The aim is a formation energy of -1.598 eV/atom (tolerance 0.030 eV/atom) for Si3SnO8 (P2/m), to be reached by adjusting the share of Si replaced by Ge. All runs are carried out with VASP at the PBE level. No settings other than 0, 33.3, 66.7 and 100 % are available for runs.

The search is begun at 66.7 %, where -1.796 eV/atom is found. The value is below the target, and the direction of change is not yet known, so 100 % is tried next. It gives -1.584 eV/atom. The result agrees with the target, -1.598 eV/atom, to within the tolerance. The search is therefore stopped.